Which of 17 crystals that contain strontium has a maximum zone-centre phonon frequency without LO shift of 524 cm⁻¹, within 20 cm⁻¹? We calculated the maximum zone-centre phonon frequency without LO shift with MACE-MPA-0 in MACE, one candidate at a time. For each candidate, the bulk modulus is already available from earlier calculations and is given in the table below.

| candidate | bulk modulus (GPa) |
|---|---|
| SrEu3O4 (Pm-3m) | 88.00 |
| Sr2SbPO6 (Fm-3m) | 131.08 |
| Sr2ZrSnO6 (P4/m) | 139.97 |
| BaSrHfRuO6 (F-43m) | 167.07 |
| SrCu3O4 (P4/mmm) | 77.10 |
| SrGe6N8 (Imm2) | 82.46 |
| Sr2CdOsO6 (Fm-3m) | 118.68 |
| Sr2CuTeO6 (Fm-3m) | 116.05 |
| BaSrRuO4 (I4mm) | 103.22 |
| SrHfZn2 (P4/mmm) | 49.51 |
| Sr3PN (Pm-3m) | 40.29 |
| SrGdCuO4 (I4mm) | 133.68 |
| SrCa2BiP (P4/mmm) | 29.64 |
| BaSrHfSnO6 (P4/mmm) | 146.03 |
| Sr3TiNb2O9 (P-3m1) | 169.82 |
| Sr3HfSn2O9 (P4/mmm) | 146.52 |
| BaSrO4 (I422) | 84.14 |

Earlier results for crystals that contain strontium show that those with a higher bulk modulus mostly have a higher maximum zone-centre phonon frequency without LO shift. This trend was used to guide the choice among the candidates.

1. The first candidate, SrGe6N8, gives a maximum zone-centre phonon frequency without LO shift of 771 cm⁻¹.
2. Since the result is too high, SrCa2BiP, whose bulk modulus is lower at 29.64 GPa, was calculated next, giving 266 cm⁻¹.
3. A straight line through the two most recent results meets the target at a bulk modulus near 56.63 GPa. The nearest remaining candidate, SrHfZn2 with 49.51 GPa, gives 141 cm⁻¹.
4. The result for SrHfZn2 runs counter to the rule of thumb, and the bulk modulus therefore cannot be the only consideration. As the result falls short of the target, we turned to a crystal with a higher bulk modulus, namely SrCu3O4 (77.10 GPa), which yields 535 cm⁻¹.

With the tolerance met, this crystal is identified as the one sought.